**A search of crystals that contain calcium for a prescribed formation energy**

Calculations with BLYP in SIESTA are used to find, among 12 crystals that contain calcium, one with a formation energy of −0.695 eV/atom within 0.080 eV/atom. Each calculation treats a single candidate. The following table lists the candidates together with their volume per atom, taken from earlier calculations.

| candidate | structure | volume per atom (Å³) |
|---|---|---|
| Ca2TiSnO6 | P4/mmm | 13.09 |
| CaZrP2 | R-3m | 22.27 |
| CaMgCuS3 | P-62m | 22.36 |
| Sr3CaHg2Sn2 | P-4m2 | 33.68 |
| Ca2TaBiO6 | P4/mmm | 15.83 |
| CaZrO3 | I4/mcm | 13.87 |
| SrCaTiSnO6 | Pmmm | 13.35 |
| Ca2LaNbO6 | P4/mmm | 16.65 |
| Ca2ScNbO6 | P4/mmm | 13.52 |
| CaHf2PbO6 | Pmm2 | 14.82 |
| CaZn5O6 | Cm | 13.63 |
| Ca2HfSnO6 | Amm2 | 14.58 |

Earlier results for crystals that contain calcium show that those with a larger volume per atom mostly have a higher formation energy. This guides the choice of the next candidate. For Ca2LaNbO6, the first candidate, the calculation gives −2.767 eV/atom. Being below the target, the result points to a crystal with a larger volume per atom. For Sr3CaHg2Sn2, with 33.68 Å³, the calculation gives −0.726 eV/atom. With this result the search among the crystals is complete, after two runs.